Matching a desired density within crystals with the rutile structure

A density of 6.646 g/cm³, within 0.400 g/cm³, was sought among 11 crystals with the rutile structure by calculating one candidate at a time with PBEsol in the unnamed plane-wave code.

The mean atomic mass of each candidate is already known and is listed below.

| candidate | mean atomic mass (u) |
|---|---|
| CoF2 | 32 |
| NiF2 | 32 |
| TiSe2 | 69 |
| W2N | 127 |
| RhS2 | 56 |
| Hf2N | 124 |
| MnF2 | 31 |
| IrS2 | 85 |
| Zr2N | 65 |
| HfO2 | 70 |
| MgCl2 | 32 |

Earlier results for crystals with the rutile structure show that those with a higher mean atomic mass mostly have a higher density. This relation was used to guide the choice of candidates.

1. The calculation for CoF2, taken first, gave 4.738 g/cm³.
2. This result is too low, so a candidate with a higher mean atomic mass was taken next: RhS2, with a mean atomic mass of 56 u. It gave 5.390 g/cm³.
3. Too low a result led to the choice of a crystal with a higher mean atomic mass, namely Zr2N (65 u), which yielded 6.915 g/cm³.

The search was accordingly concluded, this crystal being the one that was looked for.